The question here is which biaxial strain in the (001) plane sets the mean nearest-neighbour distance of Ti2SiGe (Pmmm) to 2.6214 Å, within 0.0020 Å, and we answer it with PBE calculations in VASP 6.6.1. Only the settings -0.5, 0, +0.5 and +1 % are open to calculation.

We start at 0 % and obtain 2.6338 Å. So far the result is too high, and stretching a crystal usually moves its atoms apart. The search therefore continues with -0.5 % and obtains 2.6202 Å. This is close enough to the target of 2.6214 Å, which ends the search after two runs. By interpolation, we estimate that exactly 2.6214 Å lies at about -0.456 %.